The target is an ionisation energy of 6.50 eV, within 0.20 eV, among 14 films that contain silicon. Each candidate is calculated separately with LDA in CP2K. Before these calculations, all structures had been relaxed with PBE.

For each candidate, the band gap is known from earlier calculations:

<table>
<tr><th>candidate</th><th>crystal structure</th><th>film</th><th>band gap (eV)</th></tr>
<tr><td>Zn3Si2GeN6(10-10)</td><td>P31m</td><td>9.4 Å</td><td>0.8</td></tr>
<tr><td>SiSn(11-20)</td><td>P3m1</td><td>6.4 Å, H-capped</td><td>1.3</td></tr>
<tr><td>MgSiO3(001)</td><td>C2/m</td><td>22.2 Å</td><td>2.4</td></tr>
<tr><td>TiSiO4(010)</td><td>Cmmm</td><td>6.4 Å</td><td>1.3</td></tr>
<tr><td>Si4Ge(100)</td><td>C2/m</td><td>11.3 Å, H-capped</td><td>1.1</td></tr>
<tr><td>TiSiC2(10-10)</td><td>P6_3mc</td><td>13.8 Å</td><td>0.3</td></tr>
<tr><td>CaAl2SiPb(11-20)</td><td>P3m1</td><td>4.3 Å</td><td>0.8</td></tr>
<tr><td>SiGe(11-20)</td><td>P3m1</td><td>8.0 Å, H-capped</td><td>1.2</td></tr>
<tr><td>MgSiN2(11-20)</td><td>P3m1</td><td>4.7 Å</td><td>1.5</td></tr>
<tr><td>Y2Si2O7(110)</td><td>C2/m</td><td>10.8 Å</td><td>4.1</td></tr>
<tr><td>Si3GeSn2(11-20)</td><td>P3m1</td><td>8.4 Å, H-capped</td><td>1.1</td></tr>
<tr><td>Si3Ge2Sn(11-20)</td><td>P3m1</td><td>6.1 Å, H-capped</td><td>1.5</td></tr>
<tr><td>SiO2(010)</td><td>Cc</td><td>4.4 Å</td><td>5.9</td></tr>
<tr><td>SiGeO4(110)</td><td>C222_1</td><td>5.1 Å</td><td>4.1</td></tr>
</table>

Among films that contain silicon, a larger band gap mostly goes with a higher ionisation energy, according to earlier results. The search uses this.

First comes SiGe(11-20), which gives 4.44 eV.

Too low. Moving to a larger band gap, the next candidate is Y2Si2O7(110) (4.1 eV), which yields 6.66 eV.

This crystal is the one looked for, found after two runs.